## Reaching a target minimum direct gap for LaSc2BiO6 (P3m1) by adjusting the pressure

Our task concerns LaSc2BiO6 (P3m1). We look for the pressure at which its minimum direct gap is 2.058 eV, within 0.007 eV. The calculations use PBE and run in GPAW. Keep in mind that only a few settings are available. They are 0, 2.5, 5 and 7.5 GPa.

At 0 GPa, the first calculation yields 2.015 eV. A result that is too low at the outermost setting leaves only one direction open. The subsequent run therefore used 5 GPa, for which the value was 2.108 eV. Draw a straight line through the last two runs. It reaches the target at about 2.3 GPa. The nearest available setting is 2.5 GPa, which gives 2.059 eV. We have hit the target within the tolerance. The search is over.